We search for the biaxial strain in the (001) plane that brings the volume per atom of SiGeSn2 (Pmm2) to 27.956 Å³. The tolerance is 0.030 Å³. All runs use GFN1-xTB in tblite. We can run at -2, -1, 0, +1 and +2 %. No other settings are possible.

First run: at 0 %, the value is 27.630 Å³.

The current value is too low. The next setting follows from physics, because stretching a crystal usually gives it more volume. We choose +1 %. It yields 27.796 Å³.

A straight line through the two latest points suggests +2.0 %. Running at +2 %, as close as the settings allow, gives 27.943 Å³.

This result meets the target. The search stops after three runs.